Searching among films that contain boron for a target ionisation energy

Among 9 films that contain boron, we look for one with an ionisation energy of 4.80 eV, within 0.10 eV. Each candidate is calculated in turn, using PBE in CP2K. The geometries used here come from an earlier relaxation with PBEsol. From earlier calculations, the candidates have these values of band gap:

| candidate | crystal structure | film | band gap (eV) |
|---|---|---|---|
| TaBO4(110) | I4_1/amd | 4.4 Å | 3.02 |
| Al2BAs3(11-20) | P3m1 | 9.5 Å | 0.56 |
| AlBP2(11-20) | P3m1 | 7.0 Å | 1.22 |
| BN(11-20) | wurtzite | 5.1 Å | 3.93 |
| Al2B3N5(100) | C2 | 12.5 Å | 3.56 |
| BP(10-10) | wurtzite | 8.3 Å | 0.71 |
| NbBO4(110) | I4_1/amd | 4.4 Å | 2.45 |
| InBAsN(11-20) | R3m | 6.9 Å | 0.31 |
| AlGaB2N4(010) | Cm | 4.2 Å | 1.53 |

Earlier results for films that contain boron show that those with a larger band gap mostly have a higher ionisation energy. This guides the choice of the next candidate. The first candidate is AlGaB2N4(010), with an ionisation energy of 5.46 eV. To bring the value down, we pick Al2BAs3(11-20), whose band gap of 0.56 eV is smaller. This yields 5.00 eV. Too high. The next candidate, InBAsN(11-20), has a smaller band gap (0.31 eV) and gives 4.65 eV. There is no match, then. According to both the search rule and the results in hand, the crystal we want ought to have a band gap somewhere between 0.31 eV and 0.56 eV. None of the untried candidates lies between those values. Of everything computed, InBAsN(11-20) came closest, at 4.65 eV.